At which biaxial strain in the (0001) plane does the density of Al4B4As3PN4 (P-6m2) reach 3.181 g/cm³, within 0.010 g/cm³? We answer this with PBE+D3(BJ) calculations in the unnamed plane-wave code. The available settings are 0, +1.5, +3 and +4.5 %. Runs at any other setting are not possible.

At +4.5 %, the first run gives 3.024 g/cm³.

With the value too low, and knowing that stretching a crystal usually lowers its density, we choose +1.5 %. This run gives 3.180 g/cm³. That is within the tolerance, so the search stops here.